Calculations with PBE in VASP determine the pressure at which the density of Ag2Pd (Immm) comes to 10.5 g/cm³, within 0.1 g/cm³. The available settings are limited to 0, 3, 6 and 9 GPa.

The run at 3 GPa comes first and gives 10.8 g/cm³. It is known that pressure raises the density. The value so far being too high, 0 GPa was chosen next and gave 10.6 g/cm³. The value is close enough to the target, so no further run is needed. The search took two runs.